Which of 12 crystals that contain barium has a formation energy of −0.5034 eV/atom, to within 0.1000 eV/atom? To answer this, the formation energy is calculated for one candidate at a time, with PBEsol in GPAW.

Previous calculations provide the volume per atom of each candidate, and the table below gathers them together.

\begin{tabular}{lrr}
\hline
candidate & structure & volume per atom (Å³) \\
\hline
BaNb2PbO6 & P4/mmm & 13.311 \\
BaSr3F8 & C2/m & 16.837 \\
BaMg2Bi2 & P-3m1 & 33.453 \\
BaZrO3 & I4/mcm & 14.588 \\
BaTiGa4 & P6/mmm & 21.081 \\
Ba2HfPbO6 & Fm-3m & 14.993 \\
BaCoO3 & P6\_3/mmc & 12.887 \\
BaS3 & P-42\_1m & 23.884 \\
BaAl2In2 & Imm2 & 25.838 \\
BaSn2P2 & I4/mmm & 27.326 \\
Ba2Cl3F & Pmc2\_1 & 25.508 \\
BaSrTi2O6 & P4mm & 12.279 \\
\hline
\end{tabular}

Earlier results for crystals that contain barium show that those with a larger volume per atom mostly have a higher formation energy. This guides the choice of the next candidate.

First, BaSrTi2O6 is calculated, giving −3.2057 eV/atom. Since the value falls short of the target, the next candidate should have a larger volume per atom. This is BaAl2In2, at 25.838 Å³, which yields −0.3090 eV/atom. Assuming a straight line through the last two results gives an estimated volume per atom of 24.928 Å³. Of the candidates still open, Ba2Cl3F, with 25.508 Å³, is closest. It gives −2.9264 eV/atom. The search ends here without a match. Judging by the results so far and the rule that guided the search, the crystal sought should have a volume per atom between 25.508 Å³ and 25.838 Å³, yet none of the candidates still untried falls in that range. The closest result was that of BaAl2In2, at −0.3090 eV/atom.